Finding the biaxial strain in the (10-10) plane that gives Pd (hcp) a chosen strain normal to the plane

The aim is a strain normal to the plane of 2.885 % for Pd (hcp), within 0.300 %, and the setting to vary is the biaxial strain in the (10-10) plane. Each run is an r2SCAN calculation in VASP. I can only run the calculation at -2, -1, +1 and +2 %, so I will restrict the search to these settings.

My first calculation is at +2 %. It gives -2.378 %.

So far the result is too low, and I know that a crystal that is stretched in a plane usually gets thinner across it. That points me to -1 %. It gives 1.418 %.

If the value changed linearly, the target would be reached at about -2.2 %. The closest available setting is -2 %. It gives 2.926 %.

This is near enough to 2.885 %, and the search is finished.

All the runs I went through are set out below in the order in which they were done.

```
strain (%)  normal strain (%)
2                      -2.378
-1                      1.418
-2                      2.926
```